The goal is a volume per atom of 11.253 Å³ for ZrHf3O8 (Amm2), within 0.020 Å³. We look for the biaxial strain in the (001) plane that gives it. The runs use SevenNet-0+D3(BJ) in SevenNet 0.13.0. Nothing between the listed points is computed. The available settings are -0.75, 0, +0.75 and +1.5 %.

We start at -0.75 %. The result is 11.003 Å³.

The value came out too low. What we know is that stretching a crystal usually gives it more volume. So +0.75 % is the sensible next step. It gives 11.253 Å³. That result falls inside the tolerance. The search ends here, with two runs in total.